The search covers 12 crystals of space group Pm. The goal is a density of 2.563 g/cm³, within 0.300 g/cm³. Each candidate is calculated in turn with LAK in VASP. The candidates and their known mean atomic mass are as follows:

| candidate | mean atomic mass (u) |
|---|---|
| Hf2Ni2Si3Ge | 78.9 |
| TaNbCN | 75.0 |
| ZnGa2SnN4 | 47.4 |
| GaIn2BP4 | 54.3 |
| Na2AsPH8O10 | 14.5 |
| NiPt3Si4 | 94.5 |
| Ti4NbRuC3N3 | 38.6 |
| Al2GaInN4 | 36.8 |
| AlIn3As4 | 83.9 |
| CoPd2PtSi4 | 72.4 |
| NiPdPt2Si4 | 83.5 |
| ScGa2BN4 | 31.4 |

Among crystals of space group Pm, those with a higher mean atomic mass mostly have a higher density. Earlier results show this. The search uses it.

First comes ZnGa2SnN4, with a density of 6.121 g/cm³.

This is above the target. A candidate with a lower mean atomic mass is needed, and Na2AsPH8O10 (14.5 u) is chosen. It gives 2.482 g/cm³.

This is the crystal that was sought. The search ends.